The density of states near the Fermi level of Mn2AlB2 (Cmmm) is to reach 0.526 states/eV per atom within 0.006 states/eV per atom. The thickness of a film with (100) faces needed is found by calculations with PBE in the unnamed code. Calculations can be run at 5.8, 7.2, 8.7 and 10.1 Å and at no other settings.

Run 1 at 10.1 Å: 0.507 states/eV per atom. With the value from the extreme setting too low, the search moves inward to 8.7 Å, which gives 0.528 states/eV per atom. Done: 8.7 Å, 0.528 states/eV per atom, after two runs.